### Share of Ir replaced by Ru as a means to set the entropy at 298 K of Ir (fcc)

This section finds the share of Ir replaced by Ru at which Ir (fcc) has an entropy at 298 K of 31.7 J/(K·mol of atoms), within 0.2 J/(K·mol of atoms). The runs use PET-OMAD-S in UPET. Runs are available only at 0, 25, 50, 75 and 100 %.

A first run is made at 25 %. The result is 32.9 J/(K·mol of atoms).
The value is too high. The direction is not yet known. A second run at 50 % gives 31.7 J/(K·mol of atoms).
The result is close enough to the target. The search took two runs.